# Li2NbCo3O8 (P6_3mc): the strain along [11-20] under uniaxial stress that gives a wanted volume per atom

Question: which strain along [11-20] under uniaxial stress gives Li2NbCo3O8 (P6_3mc) a volume per atom of 9.617 Å³, to within 0.008 Å³? Runs with VASP 6.6.1 at the PBE level settle it. No setting other than -1.2, 0, +1.2 and +2.4 % can be run.

The run at 0 % comes first and gives 9.600 Å³. So far the result is too low, and stretching a crystal usually gives it more volume. The search therefore moves to +2.4 %, with 9.688 Å³. With the target between the values at 0 % and +2.4 %, a run at +1.2 % follows, giving 9.642 Å³. Neither 0 % nor +1.2 %, which are neighbours among the available settings, gives a result within tolerance, although 9.617 Å³ lies between the two. The nearest result is 9.600 Å³, from 0 %. Interpolating linearly gives about +0.5 %.

In order of execution, the runs were as follows.

| strain (%) | volume per atom (Å³) |
|---|---|
| 0 | 9.600 |
| 2.4 | 9.688 |
| 1.2 | 9.642 |